Our goal is a Debye temperature of 185 K, within 5 K, and the candidates are 11 crystals of four elements. Each is calculated separately with r2SCAN using GPAW 26.7.0.

Earlier calculations give the volume per atom of each candidate, and these values are listed in the table below.

| candidate | volume per atom (Å³) |
|---|---|
| ZnHgSeS (P3m1) | 24.322 |
| LiGa3As2Se2 (P-4m2) | 23.140 |
| Ga3CuAs2Se2 (P-4m2) | 22.438 |
| ZnCdHgTe3 (P3m1) | 32.899 |
| KMgBiH6 (P3m1) | 16.016 |
| NaLiPtH4 (I-4m2) | 11.285 |
| AlGaAg2Te4 (I-4) | 30.566 |
| NaGa2AgSe4 (I-4) | 25.816 |
| SrGaGeH (P3m1) | 19.296 |
| InCd2AgSe4 (I-42m) | 28.396 |
| Zn2Hg2SeS3 (P3m1) | 23.427 |

Among crystals of four elements, a larger volume per atom has mostly gone together with a lower Debye temperature in earlier results, and the search uses this to decide which candidate to try. Our first calculation is for ZnHgSeS, and it returns a Debye temperature of 206 K. That result is too high, so a crystal with a larger volume per atom comes next: NaGa2AgSe4, whose volume per atom is 25.816 Å³. It gives 184 K. Because this result meets the target of 185 K within the tolerance, this crystal is the one the search was after.